## Formation energy among crystals of space group I-42d

We looked for a crystal among 15 crystals of space group I-42d whose formation energy is −1.3327 eV/atom, with a tolerance of 0.0400 eV/atom. Each candidate was calculated in turn with PET-OMat-S+D3(BJ) in UPET.

We already have the mean atomic mass for all candidates. It is given in the following table.

\begin{tabular}{lr}
\hline
candidate & mean atomic mass (u) \\
\hline
InAgSe2 & 95.2 \\
CdSnAs2 & 95.2 \\
AlAuTe2 & 119.8 \\
InCuSe2 & 84.1 \\
LiInTe2 & 94.2 \\
AgGaS2 & 60.4 \\
MgSiN2 & 20.1 \\
Zn2TeSe & 84.3 \\
LiInS2 & 46.5 \\
GaAlAs2 & 61.6 \\
MgGeSb2 & 85.1 \\
Ga2BiSb & 117.5 \\
LiInSe2 & 69.9 \\
LiBS2 & 20.5 \\
ZnGeP2 & 50.0 \\
\hline
\end{tabular}

Earlier results for crystals of space group I-42d show that those with a higher mean atomic mass mostly have a higher formation energy. We used this to guide which candidate to try.

The first candidate is Zn2TeSe, and its formation energy comes out as −0.5113 eV/atom. The value is above the target, so we picked LiBS2, which has a lower mean atomic mass (20.5 u). Its result is −0.9421 eV/atom. Since this is too high, the next candidate should have a lower mean atomic mass. We chose MgSiN2 (20.1 u) and got −1.3324 eV/atom. MgSiN2 gives −1.3324 eV/atom, which meets the target. Altogether this took three runs.